The question here is which of the 17 crystals that contain vanadium comes to a formation energy of -1.5692 eV/atom, to within 0.1000 eV/atom. Calculations are done one candidate at a time, with WC in SIESTA. The table below lists the mean nearest-neighbour distance of each candidate, taken from earlier calculations.

| candidate | structure | mean nearest-neighbour distance (Å) |
|---|---|---|
| Ta3VO10 | Amm2 | 1.8209 |
| HfVCN | R3m | 2.1470 |
| ZrVSi2 | P2_1/m | 2.5055 |
| V2S5 | I4/mmm | 2.1870 |
| TiVPb2O6 | P4/mmm | 2.0992 |
| ZrVSiN | R3m | 2.2229 |
| Ba2TiVO6 | P4/mmm | 2.1257 |
| VW3O8 | C2/m | 1.9542 |
| Ca3VN3 | Cmcm | 2.0717 |
| VFeSb | half-Heusler | 2.4917 |
| NbVO5 | Cm | 1.7760 |
| Zr2V3Mn | R-3m | 2.6237 |
| Sr2TiVO6 | P4/mmm | 2.0795 |
| TaVO5 | I4mm | 1.8007 |
| NbV3O10 | Amm2 | 1.7266 |
| Zr2Nb2VN5 | R3m | 2.1892 |
| BiVO4 | P-4m2 | 2.0648 |

For crystals that contain vanadium, earlier results link a larger mean nearest-neighbour distance to a higher formation energy in most cases, so candidates were chosen with this in mind. The search begins with NbVO5, whose formation energy comes out at -2.5566 eV/atom. With the result too low, the next choice is BiVO4, which has a larger mean nearest-neighbour distance (2.0648 Å). The calculation gives -1.6328 eV/atom. This crystal meets the target within the tolerance, and the search finished after two runs.